Among 12 antimony-doped crystals, we look for a substitution energy of -0.24 eV, allowing a tolerance of 0.06 eV. The substitution energy is computed with PBEsol in CP2K, one candidate at a time. As a starting point, the table below gives the change in volume per atom of each candidate, taken from earlier calculations.

```
candidate	crystal structure	defect	change in volume (%)
Ba4Bi3	I-43d	Sb-doped, cell of 28 atoms	-0.5
Ge3Sn	R3m	Sb-doped, +0.5% biaxial strain in the (0001) plane, cell of 28 atoms	1.2
AgSnSe2	R-3m	Sb-doped, cell of 28 atoms	0.3
Si2Ge3Sn	P3m1	Sb-doped, cell of 24 atoms	2.4
Si7Ge	P-42m	Sb-doped, −2.25% biaxial strain in the (001) plane, cell of 32 atoms	0.9
LaSn3	Cu3Au type	Sb-doped, cell of 32 atoms	0.0
Hf2Sn2TeS7	Cm	Sb-doped, cell of 24 atoms	1.4
Pt3SiGe	Cmcm	Sb-doped, cell of 30 atoms	1.7
Cd3Hg3Te4Se2	Cm	Sb-doped, cell of 24 atoms	1.2
Se	C2	Sb-doped, +2% biaxial strain in the (11-20) plane, cell of 24 atoms	1.2
TiPdGe	P-62m	Sb-doped, cell of 27 atoms	2.3
SiGe2Sn	R3m	Sb-doped, cell of 28 atoms	0.5
```

Earlier results for antimony-doped crystals show a tendency for the substitution energy to be higher when the change in volume per atom is larger. This is used to guide the selection.

For Sb-doped Se, the first candidate, the substitution energy comes out as -0.08 eV. Because this is too high, the search moves to Sb-doped Si7Ge, a crystal with a smaller change in volume per atom of 0.9 %. Its result is 0.98 eV. With Sb-doped Si7Ge, the value moves away from the target rather than toward it, showing that the change in volume per atom is not the only factor. The search goes on. Since the result is too high, the next candidate should have a smaller change in volume per atom. We choose Sb-doped LaSn3, with 0.0 %, and obtain -0.02 eV. From the last two results, a linear estimate suggests a change in volume per atom of about -0.2 %. We therefore calculate Sb-doped Ba4Bi3, whose change in volume per atom of -0.5 % is the closest left, and obtain -0.21 eV. The search thus ends with this crystal, which meets the target within the tolerance.